For MnCoNi6 (R-3m), the aim is to find the pressure at which the net spin moment per atom becomes 0.98 μB, within 0.01 μB. This was done with PBEsol, using the unnamed plane-wave code. I should say that runs are possible at 0, 4, 8 and 16 GPa and at nothing in between.

The first run, at 0 GPa, gave 1.01 μB. Next comes 8 GPa, with a result of 0.95 μB. The reason for this choice is that the first run, at an end of the available settings, gave a value that was too high, which leaves only one side open.

Drawing a straight line through the last two results puts the target at roughly 4.0 GPa. The closest setting I could use was 4 GPa, and it gave 0.98 μB. That meets the target within the tolerance, so there was no need to go further. In all, the search used three runs.

Here are all the runs described above, in the order I made them.

```
pressure (GPa)  net moment per atom (μB)
0                                   1.01
8                                   0.95
4                                   0.98
```